**Locating the pressure at which SrTe (rock salt) attains a given lattice parameter a**

A series of PBE calculations in CP2K 2026.2 was undertaken to establish the pressure at which the lattice parameter a of SrTe (rock salt) lies within 0.01 Å of 6.61 Å. Calculations can be carried out only at the following settings: 0, 0.5, 1 and 2 GPa.

The initial run was made at 0 GPa and produced 6.74 Å. Because pressure usually shortens the lattice parameters, a value that is too high indicates which side of the range to pursue. The run at 1 GPa was chosen on that basis and yields 6.67 Å.

A straight line through the last two runs reaches the target at about 1.86 GPa. The nearest available setting is 2 GPa, which gave 6.61 Å. This lies within the tolerance of the target, and the search is concluded after three runs.